A target maximum gap near the Fermi level among silicon-doped crystals

Task: among 10 silicon-doped crystals, find one whose maximum gap near the Fermi level is 0.9 eV, within 0.1 eV. The maximum gap near the Fermi level comes from PBEsol calculations in VASP 6.6.1, done one at a time.

Previous calculations provide the distance to the site's neighbours for all candidates:

| candidate | crystal structure | defect | mean distance to neighbours (Å) |
|---|---|---|---|
| LiMgP | half-Heusler | Si-doped, cell of 48 atoms | 2.62 |
| Mg3SbAs | Pm | Si-doped, cell of 30 atoms | 2.62 |
| LiNbO2 | P6_3/mmc | Si-doped, cell of 32 atoms | 2.57 |
| CdAs2O6 | P-31m | Si-doped, cell of 27 atoms | 1.79 |
| Sc2Al3GaN6 | Amm2 | Si-doped, cell of 24 atoms | 2.45 |
| ScZnAlO4 | R3m | Si-doped, cell of 28 atoms | 1.76 |
| Na3AsS4 | I-43m | Si-doped, cell of 32 atoms | 2.14 |
| AlGa4AsP4 | R3m | Si-doped, cell of 30 atoms | 2.28 |
| GaP | wurtzite | Si-doped, cell of 36 atoms | 2.28 |
| Al3BAs2P2 | P3m1 | Si-doped, cell of 32 atoms | 2.27 |

For silicon-doped crystals, earlier results show that the maximum gap near the Fermi level is mostly smaller where the distance to the site's neighbours is larger. This helps in choosing which candidate to try. The search starts with Si-doped Mg3SbAs, which gives 0.3 eV. The result is below the target. A crystal with a smaller distance to the site's neighbours is next, Si-doped AlGa4AsP4 at 2.28 Å, and it gives 1.0 eV. Si-doped AlGa4AsP4 gives 1.0 eV, which meets the target. The search needed two runs.